The volume per atom of Ga2Cu (P4/mmm) is to be brought to 14.93 Å³, within 0.02 Å³. The required biaxial strain in the (001) plane is found by runs with PBEsol, done in GPAW 26.7.0. Only the settings -2.25, -1.5, -0.75 and 0 % are available for runs.

The search is started at 0 %. The result is 15.24 Å³. The present value is too high. The side to search is set by a known relation: stretching a crystal usually gives it more volume. Accordingly -1.5 % is used. It yields 14.93 Å³. With this, the tolerance is met after two runs. No further runs are made.